This section searches 11 crystals of three elements for one with an elastic constant C12 of 60.90 GPa, within 2.00 GPa, calculating one candidate at a time with PET-OMAD-S in UPET 0.3.1.

Earlier calculations give the following values of mean nearest-neighbour distance for the candidates.

<table>
<tr><th>candidate</th><th>structure</th><th>mean nearest-neighbour distance (Å)</th></tr>
<tr><td>LiYS2</td><td>R-3m</td><td>2.6921</td></tr>
<tr><td>In5As3N2</td><td>R3m</td><td>2.3559</td></tr>
<tr><td>NaGaSe2</td><td>R-3m</td><td>2.7021</td></tr>
<tr><td>AlGa4P5</td><td>R3m</td><td>2.3562</td></tr>
<tr><td>Ga7Sb4As3</td><td>R3m</td><td>2.5227</td></tr>
<tr><td>Zn2SeS</td><td>P3m1</td><td>2.3513</td></tr>
<tr><td>In2HgSe4</td><td>I-4</td><td>2.6139</td></tr>
<tr><td>Cs4TiSe4</td><td>P-43m</td><td>2.9199</td></tr>
<tr><td>Si2GeSn</td><td>P-4m2</td><td>2.4664</td></tr>
<tr><td>Zn2PbN2</td><td>P-3m1</td><td>2.2003</td></tr>
<tr><td>HfMoN2</td><td>P-3m1</td><td>2.2116</td></tr>
</table>

Since earlier results for crystals of three elements show a lower elastic constant C12 mostly where the mean nearest-neighbour distance is larger, the candidates are chosen with this in mind.

The search begins with Ga7Sb4As3, which gives 31.38 GPa. For Zn2SeS, chosen for its smaller mean nearest-neighbour distance of 2.3513 Å after a result that was too low, the calculation gives 53.22 GPa. Since the result is too low, the next candidate has a smaller mean nearest-neighbour distance. HfMoN2, with 2.2116 Å, gives 147.17 GPa. No untried candidate has a mean nearest-neighbour distance between 2.2116 Å and 2.3513 Å, which is where the results and the search rule place the wanted crystal. The search therefore stops here. Of the crystals computed, Zn2SeS came closest, with 53.22 GPa.